## Searching among crystals of space group C2 for a given band gap

The target is a band gap of 2.090 eV, within 0.100 eV, among 8 crystals of space group C2. Each candidate is calculated separately with HSEsol in the unnamed code. The crystal structures come from an earlier relaxation with PBE.

The mean atomic mass of each candidate is already known:

| candidate | mean atomic mass (u) |
|---|---|
| Zn2Ge2As3P | 66.5 |
| Zr2HfTiSi4O16 | 32.4 |
| Zn2Ge2AsP3 | 55.5 |
| TiSi2O6 | 22.2 |
| LuTaO4 | 70.0 |
| YScAl3GaN6 | 30.7 |
| LaYNb2O8 | 45.1 |
| ScAlGa2In4N8 | 48.9 |

Among crystals of space group C2, a higher mean atomic mass mostly goes with lower values of band gap, according to earlier results. The search uses this.

The first result, for Zn2Ge2AsP3, is 1.636 eV. That is too low, so a crystal with a lower mean atomic mass comes next: ScAlGa2In4N8, with 48.9 u. It gives 2.062 eV. This crystal is the one looked for, found after two runs.